Which biaxial strain in the (001) plane gives MnAlCo2 (Heusler) a strain normal to the plane of -1.644 %? The tolerance is 0.200 %. Runs with PBEsol in VASP 6.6.1 settle this. The permitted settings are -1.5, -0.75, +0.75 and +1.5 %. Runs at other settings are not possible.

The search starts at -0.75 %. The value there is 0.908 %. The result up to now is too high. The relevant fact is that a crystal that is stretched in a plane usually gets thinner across it. This points toward +0.75 %. At +0.75 % the value is -0.839 %. By a linear estimate, the target lies near +1.44 %. The next run uses +1.5 %, which is nearest. It gives -1.613 %. The result matches the target of -1.644 % within the tolerance. The search stops after three runs.